For Hf2TiTaSi4 (Pmmm), the strain along [100] under uniaxial stress is varied until the density reaches 8.88 g/cm³ within 0.01 g/cm³. Each run is an r2SCAN calculation in VASP. Results are available for -1.5, -0.75, 0, +0.75 and +1.5 %, and nowhere in between.

A first calculation at -1.5 % yields 8.99 g/cm³. So far the result is too high, and stretching a crystal usually lowers its density. This points to 0 % as the next setting. It gives 8.94 g/cm³.

By a linear estimate from the last two runs, the target lies at about +1.80 %. Running at +1.5 %, the nearest available setting, gives 8.88 g/cm³. This is within the tolerance, so the search ends here.

All runs from the description above are collected here in the order of execution.

```
strain (%)  density (g/cm³)
-1.5                   8.99
0                      8.94
1.5                    8.88
```